This section looks for the pressure that brings the mean nearest-neighbour distance of Ta2WC3 (C2/m) to 2.152 Å within 0.001 Å. Each run is a PET-MAD-S 1.6 calculation in UPET 0.3.1. The available settings are 0, 5, 10 and 15 GPa. Nothing in between can be computed.

The first setting is 0 GPa, which gives 2.169 Å. It helps to remember that pressure usually brings the atoms closer together. Our value is too high, so 10 GPa is the next setting on the right side, and it gives 2.152 Å. This value is close enough to the target, and we stop after two runs.